### Target band gap of ZnSiN2 (P3m1): scan over biaxial strain in the (11-20) plane

Calculations with SCAN in VASP were run for ZnSiN2 (P3m1) to find the biaxial strain in the (11-20) plane giving a band gap of 0.84 eV, within 0.02 eV. The calculations started from crystal structures that had been relaxed with PBE. Runs were limited to 0, +1, +2 and +3 %, and the answer was sought among these settings only.

The search began with a run at +3 % and a result of 0.59 eV.

The first result, obtained at the end of the available range, was too low. Only one direction was left to search, and +1 % was tried next. It gave 0.83 eV.

This was close enough to the target, and we stopped the search at that point.